# Biaxial strain in its plane as a means to set the electron affinity of MnCdCl4 (single layer)

At which biaxial strain in its plane does the electron affinity of MnCdCl4 (single layer) come to 3.91 eV, within 0.01 eV? This is answered with r2SCAN in VASP 6.6.1. The crystal structures had been relaxed with PBEsol before these calculations. Values can be obtained at 0, +1.2, +2.4 and +3.6 %, but not in between.

The search starts at 0 %. This gives 3.78 eV.

The opening run used the extreme setting at one end. Its result was too low. So the search moves inward to +1.2 %. This gives 3.82 eV.

By a linear estimate from the last two runs, the target lies at about +3.9 %. The next run is at +3.6 %, the closest setting. It gives 3.91 eV.

The result is close enough to the target. The search took three runs.